Finding the biaxial strain in the (110) plane that gives NbW (I4_1/amd) a target volume per atom

This brief looks for the biaxial strain in the (110) plane at which NbW (I4_1/amd) has a volume per atom of 16.82 Å³, to within 0.02 Å³. The calculations use SevenNet-l3i5 and are run with SevenNet 0.13.0. For reference, the available settings are -3, -2, -1 and 0 %, and no others.

Starting at -3 %, the calculation gives 16.70 Å³. A value that is too low calls for a change of setting, and stretching a crystal usually gives it more volume. The next choice is -1 %, with a result of 16.94 Å³.

The last two points define a straight line that meets the target at about -2.0 %. At -2 %, the closest available setting, the value is 16.82 Å³. That is close enough to the target of 16.82 Å³, and the search stops here.